For Nb2C (CdI2 type), we search for the biaxial strain in the (0001) plane that gives a mean nearest-neighbour distance of 2.2121 Å within 0.0010 Å, calculating each setting with MACE-MPA-0 in MACE 0.3.16. Keep in mind that calculations are available only at 0, +0.8, +1.6 and +2.4 %, so the answer has to be one of these settings.

The calculation at 0 % comes out at 2.1992 Å.

So far the result is too low. Recall that stretching a crystal usually moves its atoms apart. Following that, we try +0.8 % next and obtain 2.2057 Å.

A linear estimate from the last two points puts the target near +1.59 %. We take the closest setting, +1.6 %, and obtain 2.2121 Å.

The result lies within the tolerance, and we are done.